### Finding a crystal with a chosen formation energy among crystals of space group Cc that contain arsenic

Which of 11 crystals of space group Cc that contain arsenic has a formation energy of -0.341 eV/atom, within 0.010 eV/atom? We calculate the formation energy with PET-OMAD-S in UPET, one candidate at a time.

For every candidate, the mean atomic mass is known in advance and listed below.

```
candidate    mean atomic mass (u)
GaIn2AsP2                    72.7
AlIn3As4                     83.9
AlGa2As3                     65.2
Al2GaAs3                     58.1
In2CdSnAs3P                  89.6
ZnSnAsP                      72.5
Al4As3P                      45.5
Ga3AlAs4                     67.0
GaAlAs2                      61.6
LiAsSe2                      60.0
Al3As2P                      43.6
```

Earlier results for crystals of space group Cc that contain arsenic show that those with a higher mean atomic mass mostly have a higher formation energy as well. We use this to guide the choice among the candidates.

The first candidate is ZnSnAsP, and its formation energy comes out at -0.164 eV/atom. Too high. The next candidate should have a lower mean atomic mass, so we pick Al2GaAs3, with 58.1 u, and get -0.387 eV/atom. From a straight line through the previous two results, the target should sit at a mean atomic mass near 61.1 u. The best match left is GaAlAs2, whose mean atomic mass is 61.6 u, and it gives -0.364 eV/atom. A linear estimate from the last two results suggests a mean atomic mass of roughly 65.1 u. AlGa2As3, with 65.2 u, is the nearest candidate left, and its result is -0.347 eV/atom. That makes this crystal the one we wanted, and the search is done.